We seek a crystal among 14 crystals that contain rhenium with a volume per atom of 12.5 Å³, within 0.2 Å³. The volume per atom is computed for one candidate at a time. The calculations use PBE+U in VASP.

Below, each candidate appears with its known mean atomic mass.

```
candidate,mean atomic mass (u)
EuReNO2 (I4/mcm),76.8
EuReC2 (Cmcm),90.5
MnRe6Pb2O18 (R-3m),69.4
Ba4CrRe2O12 (R-3m),61.4
EuGdReC2 (Pnma),103.9
Gd2Re2Br2O7 (C2/m),73.7
Gd3ReO7 (Cmcm),70.0
MnReO4 (P2/c),50.9
Ba4NiRe2O12 (R3m),61.7
Mn2FeReO6 (P2_1/c),44.8
Cr2Re2O9 (Fdd2),47.7
EuAlRe2C (Cmcm),112.7
Mn3ReO6 (P-1),44.7
LuFeRe2O8 (P2/c),60.9
```

We limit the rule to crystals that contain rhenium. For these, earlier results show that a higher mean atomic mass mostly means a larger volume per atom. The next candidate is chosen accordingly.

First candidate: Ba4CrRe2O12, with a volume per atom of 14.0 Å³. The result lies above the target. So we move to a lower mean atomic mass. Cr2Re2O9, with 47.7 u, gives 12.4 Å³. This crystal is the one we were looking for. The search ends.